**A target formation energy among crystals of space group Cmmm**

The search covers 9 crystals of space group Cmmm and seeks a formation energy of -3.94 eV/atom, within 0.10 eV/atom. Each step is one PBEsol calculation in GPAW 26.7.0. Each candidate's mean atomic mass, known in advance, is given below.

| candidate | mean atomic mass (u) |
|---|---|
| MnAl4NiRu2 | 53.0 |
| ZrTiNi4Si4 | 48.6 |
| ZnCd5Bi2P2 | 110.7 |
| LaSc2F9 | 33.3 |
| Fe2GeO | 50.1 |
| CrPt5 | 171.2 |
| La3AlFe2O9 | 46.6 |
| Cs2Ca2BrCl5 | 60.3 |
| YInN2 | 57.9 |

For crystals of space group Cmmm, a higher mean atomic mass has mostly gone with a higher formation energy in earlier results, and the choice follows this.

For La3AlFe2O9, the first candidate, the formation energy is -2.73 eV/atom.

The value exceeds the target, so the choice moves to a lower mean atomic mass. LaSc2F9 (33.3 u) gives -3.93 eV/atom.

This crystal meets the target -3.94 eV/atom, and the search ends.